## Matching a desired elastic constant C33 within a set of crystals of space group R3

The task is to find, among 12 crystals of space group R3, a crystal whose elastic constant C33 is 234.23 GPa, allowing a deviation of 7.00 GPa. We calculate the candidates one after another with PET-OMat-S in UPET.

For each candidate, the volume per atom is known from earlier calculations and is shown below.

| candidate | volume per atom (Å³) |
|---|---|
| BaHfAl2O6 | 11.5 |
| HfZnFe2O6 | 11.2 |
| FeIr3Sn4 | 17.5 |
| TiRu2BiO6 | 12.0 |
| Ni4Si3Ge | 11.9 |
| LaFe2SbO6 | 12.7 |
| Cr2W3MoN6 | 9.5 |
| Mg2TiGeO6 | 10.3 |
| Ti2MnPbO6 | 12.1 |
| VMn2AlO6 | 10.3 |
| Fe8Si6GeSn | 11.9 |
| Pd4Si3Ge | 15.0 |

Within crystals of space group R3, earlier results show that the elastic constant C33 is mostly lower when the volume per atom is larger. This observation guides the choice that follows.

We begin with Mg2TiGeO6. Its elastic constant C33 comes out as 247.39 GPa.

Because this is too high, the next run is for HfZnFe2O6, a crystal with a larger volume per atom (11.2 Å³). It yields 238.20 GPa.

This completes the search: HfZnFe2O6 reaches 238.20 GPa, which meets the target. It took two runs in all.